Target: a volume per atom of 13.64 Å³ for WMoO6 (P2_1), within 0.02 Å³. The setting to vary is the strain along [010] under uniaxial stress. All runs use PBEsol in GPAW 26.7.0. Only -2.25, -1.5, -0.75 and 0 % can be used. Other settings are not available for runs.

The search starts at 0 %. The result is 13.94 Å³. So far the result is too high. Since stretching a crystal usually gives it more volume, the search moves to −0.75 %. That run gives 13.76 Å³. A straight line through the last two runs reaches the target at about −1.25 %. The nearest available setting is −1.5 %. It gives 13.64 Å³. The target is met at −1.5 %, with 13.64 Å³. In all, three runs were made.